At which thickness of a film with (111) faces does the minimum direct gap of Cu2O (Pn-3m) come to 0.981 eV, within 0.020 eV? Calculations with r2SCAN, carried out in VASP, are used to answer this. Runs are possible at 4.9, 7.3, 9.8 and 12.2 Å, and at no intermediate or other setting.

A first run is made at 7.3 Å. It gives 0.751 eV. This is below the target. To learn which way to go, a second run is made at 12.2 Å, which gives 0.656 eV. The result moved away from the target. The next run is therefore made at 4.9 Å, on the other side, and gives 0.969 eV. This lies within the tolerance of the target value, and no further runs are needed.